Dependence of the maximum zone-centre phonon frequency without LO shift of MgZn3S4 (P3m1) on biaxial strain in the (0001) plane

For MgZn3S4 (P3m1), the biaxial strain in the (0001) plane is varied until the maximum zone-centre phonon frequency without LO shift is within 0.90 cm⁻¹ of 381.50 cm⁻¹. All runs use PBEsol in VASP 6.6.1. Runs exist for 0, +1, +2 and +3 % only. Other settings are not covered.

The search starts at 0 %, which gives 388.70 cm⁻¹. After the first run, at a boundary setting, the value exceeded the target. The search continues on the one remaining side with +1 %, which yields 381.90 cm⁻¹. That lies within the tolerance, so no further runs are made.